Minimum direct gap of BAs (zinc blende) as a function of shear strain between [110] and [001]

For BAs (zinc blende), the shear strain between [110] and [001] is sought that gives a minimum direct gap of 2.8 eV to within 0.1 eV. Each setting is evaluated with PBEsol in VASP 6.6.1. Calculations are available only at 0, +1.12, +2.25 and +3.38 %, so the question can be answered only for these settings.

The first run, at 0 %, gives 3.2 eV.

Because the opening run at the extreme end of the range already produced a value above the target, the search could move in one direction only. At +2.25 % the result was 3.0 eV.

The last step moved in the right direction but not far enough. A run further on, at +3.38 %, gives 2.8 eV.

After three runs, the setting +3.38 % yields 2.8 eV, which meets the target of 2.8 eV.

The runs described above are listed below in the order in which they were carried out.

```
strain (%)  minimum direct gap (eV)
0                               3.2
2.25                            3.0
3.38                            2.8
```